**Which strain along [100] under uniaxial stress sets the band gap of In2Si2O7 (C2/m) to a given value**

Calculations with PBE+D3 in CP2K were used to find the strain along [100] under uniaxial stress at which the band gap of In2Si2O7 (C2/m) is 2.668 eV, within 0.004 eV. Only -2.4, -1.2, 0, +1.2 and +2.4 % can be run, and nothing in between.

A first run at 0 % yields 2.643 eV. That is too low, and one run does not show which direction helps, so I ran −2.4 % as well: 2.668 eV. That is within the tolerance of the target, so the search stops here after two runs.